This page records a search for the share of Ge replaced by Si at which the mean nearest-neighbour distance of Ge (R-3) comes to 2.36 Å, with a tolerance of 0.01 Å. All runs use MACE-MPA-0 in MACE. The set of possible runs is fixed: 0, 12.5, 50 and 87.5 %.

Starting at 50 %, the result is 2.41 Å. Too high, then, and with one run there is no telling which direction helps. A run at 0 % follows and yields 2.50 Å. A straight line through the last two runs reaches the target at about 78 %. The nearest available setting is 87.5 %, which gives 2.35 Å. That is close enough to the target of 2.36 Å, and the search stops after three runs.